Looking through films that contain gallium for the required ionisation energy

This search covers 12 films that contain gallium. The target is an ionisation energy of 4.9 eV, with a tolerance of 0.1 eV, and I calculate the candidates singly with HSE06@PBE in GPAW 26.7.0. All structures were relaxed beforehand with PBE, and I kept them fixed for the calculations reported here.

I start from earlier calculations, which give the band gap for every candidate:

```
candidate,crystal structure,film,band gap (eV)
GaPSe4(100),I-4,12.0 Å,2.206
Al2GaIn2P5(010),Cm,8.0 Å,2.138
Al2Ga2PN3(110),Fmm2,11.9 Å,1.721
GaInS3(010),Cm,5.7 Å,2.330
Ga2O3(100),C2/m,12.1 Å,3.649
AlGaO3(11-20),R3c,4.9 Å,3.525
GaInN2(100),Pmn2_1,10.2 Å,1.636
K3GaP2(110),C2/c,21.8 Å,1.755
AlGa2SbP2(010),–,"12 Å, Sb at the surface",0.746
AlGa2Sb2As(010),–,"9 Å, As at the surface",1.310
Al2Ga2AsP3(010),Cm,5.9 Å,1.765
AlGa2Sb3(100),Imm2,8.8 Å,1.244
```

Among films that contain gallium, earlier results show that a larger band gap mostly goes with a higher ionisation energy. I let this guide which candidate to try.

Starting with Ga2O3(100), I get 8.4 eV for the ionisation energy.

Since the result is too high, I moved to AlGa2Sb3(100), whose band gap is smaller at 1.244 eV. The result is 4.9 eV.

This crystal meets the target of 4.9 eV, and I stopped the search here.